## Determination of the biaxial strain in the (010) plane that sets the mean nearest-neighbour distance of SrTiAl2O6 (Imm2)

Target: a mean nearest-neighbour distance of 1.918 Å for SrTiAl2O6 (Imm2), within 0.002 Å. Parameter: biaxial strain in the (010) plane. Method: MACE-MPA-0 in MACE. Permitted settings for the runs: -3, -2, -1 and 0 %.

Run 1 at 0 % gives 1.922 Å.
Stretching a crystal usually moves its atoms apart, and the value so far is too high. The next run accordingly uses -2 % and yields 1.901 Å.
The target is bracketed by -2 % and 0 %. A run at -1 %, which lies between the two, gives 1.911 Å.
The search ends without a match. Between the adjacent settings -1 % and 0 % the result crosses the target of 1.918 Å, yet both results lie outside the tolerance. Best result: 1.922 Å, at 0 %. Estimated setting for 1.918 Å by linear interpolation: about -0.4 %.